## Screening films with (11-20) faces that contain arsenic for a crystal with a given ionisation energy

To find a crystal among 11 films with (11-20) faces that contain arsenic whose ionisation energy is 5.173 eV, within 0.050 eV, we run PBEsol calculations in VASP for one candidate at a time. Earlier calculations provide the band gap of each candidate, and we list these values here.

```
candidate	crystal structure	film	band gap (eV)
Al2InAsN2(11-20)	P3m1	3.5 Å	1.78
Al3As2P(11-20)	P3m1	4.0 Å	1.96
B3SbAs2(11-20)	P3m1	3.5 Å	1.01
SrAs2O6(11-20)	P-31m	7.4 Å	2.50
Tl3AsSe3(11-20)	R3m	4.9 Å	1.66
GaTlAsP(11-20)	P3m1	8.2 Å	0.96
Al5SbAs4(11-20)	R3m	8.2 Å	0.86
BaSrHgAs2(11-20)	P3m1	6.9 Å	0.96
In4AsP2N(11-20)	R3m	4.0 Å	1.61
AlGa3As2P2(11-20)	R3m	3.9 Å	1.71
ZnPtAs2(11-20)	R3m	4.0 Å	0.34
```

The choice is guided by a trend seen in earlier results for films with (11-20) faces that contain arsenic: a larger band gap mostly comes with a higher ionisation energy.

1. A first calculation for GaTlAsP(11-20) yields an ionisation energy of 5.075 eV.
2. Since the result is too low, we move to B3SbAs2(11-20), whose band gap of 1.01 eV is larger. Its result is 5.208 eV.

This is the crystal we wanted, and the search ended after two runs.